## Finding the pressure that gives MgCO3 (R-3c) a chosen isotopically pure lattice thermal conductivity at 300 K

This part searches for a value of the pressure that brings the isotopically pure lattice thermal conductivity at 300 K of MgCO3 (R-3c) to 23 W/(m K). Results within 1 W/(m K) count as a match. The method is PET-MAD-S 1.6, and the program is UPET. We were limited to runs at 0, 3, 6 and 9 GPa.

The search begins at 0 GPa. Here the result is 17 W/(m K). The first result, taken at the outermost setting, was under the target. The search can only move one way from there, so 3 GPa followed, giving 20 W/(m K). Following a straight line through the last two points, the target lies near 6.0 GPa. The next run is therefore at 6 GPa. It gives 23 W/(m K). The target of 23 W/(m K) is met within the tolerance. The search took three runs.